The question was at which pressure the mean nearest-neighbour distance of SiC (P6_3/mmc) reached 1.7618 Å, within 0.0008 Å. We answered it with r2SCAN+rVV10 calculations in VASP 6.6.1. Runs were possible only at 0, 2, 4 and 8 GPa.

The first run was at 4 GPa. It gave 1.7686 Å. Pressure usually brings the atoms closer together. The value so far was too high, so this fixed the side to search. We ran 8 GPa and obtained 1.7613 Å. This lay within the tolerance of the target, so we stopped. The runs, interpolated, put exactly 1.7618 Å at about 7.73 GPa.